Search among films with (100) faces for a given electron affinity

This entry seeks a crystal with an electron affinity of 3.57 eV, within 0.07 eV, among 11 films with (100) faces. Each candidate is calculated in turn with PBEsol, using GPAW 26.7.0. For each candidate, the band gap has already been calculated. The values are as follows.

```
candidate,crystal structure,film,band gap (eV)
K3Na2Cl5(100),Immm,8.3 Å,4.306
TaBiTe4(100),Pmn2_1,5.8 Å,0.324
Sr2TiSnO6(100),I4/m,8.4 Å,2.521
Cd2SiSnP4(100),I-4,8.6 Å,0.879
KIO3(100),P2_1/m,8.3 Å,3.465
ZrTiO4(100),C2/m,12.2 Å,3.392
SnO2(100),–,"11 Å, O at the surface",0.813
MgZnO2(100),Pmn2_1,6.5 Å,2.228
BaBiBrO2(100),I4mm,4.1 Å,2.730
Ga3In2As5(100),C2,9.2 Å,0.680
YAgTe2(100),P-42_1m,10.4 Å,0.536
```

Within films with (100) faces, earlier work shows that a smaller electron affinity is mostly found together with a larger band gap, and candidates are chosen accordingly.

For Cd2SiSnP4(100), the first candidate, the electron affinity comes out at 4.19 eV.

The value lies above the target, so MgZnO2(100), whose band gap of 2.228 eV is larger, is calculated next, giving 3.57 eV.

With the target of 3.57 eV met within the tolerance, the search ends here, after two runs, with this crystal.